# How to pick, from crystals that contain tungsten, a crystal with a chosen density

Here we search 8 crystals that contain tungsten for one with a density of 13.0 g/cm³, with a tolerance of 0.2 g/cm³. Each step is a PET-MAD-S 1.6 calculation in UPET for a single candidate. We already have the mean atomic mass for all the candidates, as listed here.

| candidate | structure | mean atomic mass (u) |
|---|---|---|
| W4Si5C3 | Cm | 75.98 |
| TiWCN | P3m1 | 64.43 |
| NbWC2 | Pmm2 | 75.19 |
| Zr2WMo3N6 | Cm | 61.52 |
| RuWN2 | P6_3/mmc | 78.23 |
| Hf2WCN2 | P3m1 | 96.81 |
| HfWO5 | Pc | 63.19 |
| BaW2S6 | C2/m | 77.49 |

When we look at earlier results for crystals that contain tungsten, a higher mean atomic mass tends to go with a higher density. That gives us a sensible way to choose.

Starting with Hf2WCN2, we get a density of 14.1 g/cm³.

We are above the target, so we go to BaW2S6, whose mean atomic mass of 77.49 u is lower. This gives 5.1 g/cm³.

We are below the target, so we go to RuWN2, whose mean atomic mass of 78.23 u is higher. This gives 13.0 g/cm³.

This is within the tolerance of the target, so this crystal is the one we were looking for.